Searching crystals that contain caesium for the desired minimum direct gap

The aim here is to find which of 14 crystals that contain caesium has a minimum direct gap of 4.542 eV within 0.100 eV, calculating the minimum direct gap with B3LYP in VASP 6.6.1 for one candidate at a time. Before these calculations, all structures were relaxed with PBEsol. The mean atomic mass, already known for each candidate, is listed in the following table.

```
candidate	mean atomic mass (u)
Cs2PdI6 (Fm-3m)	125.96
CsKPtF6 (F-43m)	53.45
CsPbI3 (P4/mbm)	144.16
Cs2ScCuCl6 (P-3m1)	58.70
Cs2NaSbCl6 (Fm-3m)	62.33
Cs2NaInCl6 (Fm-3m)	61.63
CsMgCl3 (R-3m)	52.71
CsCdCl3 (R-3m)	70.33
Cs2CuBiBr6 (Fm-3m)	101.78
CsBrF (I4/mmm)	77.27
CsAgO (I4/mmm)	85.59
Cs2NaBiBr6 (Fm-3m)	97.72
CsPbI3 (cubic perovskite)	144.16
Cs2AgAuCl6 (I4/mmm)	78.34
```

Among crystals that contain caesium, a higher mean atomic mass has mostly gone along with a smaller minimum direct gap in earlier results, which served as a guide in this search. For Cs2AgAuCl6, the first candidate, the calculated minimum direct gap is 1.557 eV. To raise the value, the search moves to a lower mean atomic mass and takes CsMgCl3 (52.71 u), which gives 7.042 eV. Drawing a straight line through the last two points gives a mean atomic mass of roughly 64.39 u for the target, and the nearest remaining candidate, Cs2NaSbCl6 (62.33 u), yields 4.549 eV. This crystal meets the target within the tolerance and ends the search.